# Target effective electron mass in crystals of four elements

Which of 11 crystals of four elements has an effective electron mass of 0.182 mₑ, within 0.030 mₑ? The effective electron mass is calculated with r2SCAN in VASP, one candidate at a time.

Earlier calculations give the band gap of each candidate, listed below.

<table>
<tr><th>candidate</th><th>band gap (eV)</th></tr>
<tr><td>LiBiTeO6 (Imma)</td><td>0.75</td></tr>
<tr><td>ZnCdHgSe3 (P3m1)</td><td>0.37</td></tr>
<tr><td>Y3Sc2InN6 (P3m1)</td><td>0.86</td></tr>
<tr><td>Al3Ga3In2As8 (C2)</td><td>0.93</td></tr>
<tr><td>YAl3InN5 (Imm2)</td><td>1.91</td></tr>
<tr><td>B3SbAsP (Cm)</td><td>0.82</td></tr>
<tr><td>AlIn3Sb2As2 (C2)</td><td>0.49</td></tr>
<tr><td>GaInCu2O4 (P-3m1)</td><td>0.79</td></tr>
<tr><td>Mg2Zn3Cd3O8 (Pm)</td><td>0.98</td></tr>
<tr><td>Ca2LaRuO6 (R-3)</td><td>1.15</td></tr>
<tr><td>Y4Hf3SnO14 (R-3m)</td><td>4.21</td></tr>
</table>

Within crystals of four elements, earlier results link a larger band gap to a larger effective electron mass in most cases. Candidates are chosen with this in mind.

For Al3Ga3In2As8, the first candidate, the effective electron mass comes out at 0.087 mₑ. The result falls short of the target. Moving to a larger band gap, we take Ca2LaRuO6 (1.15 eV), which gives 0.997 mₑ. The result exceeds the target. Moving to a smaller band gap, we take Mg2Zn3Cd3O8 (0.98 eV), which gives 0.195 mₑ. With this result the crystal in question is found, after three runs.